The aim is to find the biaxial strain in the (11-20) plane at which the minimum direct gap of Al2GaInN4 (P3m1) comes to 2.094 eV, within 0.010 eV, using HSE06@PBE calculations in GPAW 26.7.0. Before these calculations, all structures were relaxed with PBEsol. Calculations can be carried out only at the following settings: -1, 0, +1 and +2 %.

A first run at 0 % yields 2.066 eV.

The result lies below the target, but one run cannot tell which way to move. At +2 %, the second run gives 1.804 eV.

Wrong direction. At −1 %, on the other side, the result is 2.091 eV.

This is within the tolerance of the target, and the search ends.

Below, each run described above appears in the sequence in which it was performed.

| strain (%) | minimum direct gap (eV) |
|---|---|
| 0 | 2.066 |
| 2 | 1.804 |
| −1 | 2.091 |